At which biaxial strain in the (0001) plane does the density of CdNiSe2 (R3m) come to 5.752 g/cm³, to within 0.006 g/cm³? This question is addressed through PET-OMat-S calculations carried out in UPET. The available settings are limited to -0.8, 0, +0.8 and +1.6 %, and calculations at intermediate values are not possible.

The initial run was made at +1.6 % and produced 5.651 g/cm³. The value obtained so far is too low. Since stretching a crystal usually lowers its density, the next run was made at +0.8 %, which gives 5.700 g/cm³. A linear estimate from the last two results places the target at about -0.05 %. The run was made at 0 %, the closest setting available, and yielded 5.749 g/cm³. The result is within the tolerance, so no further runs are required.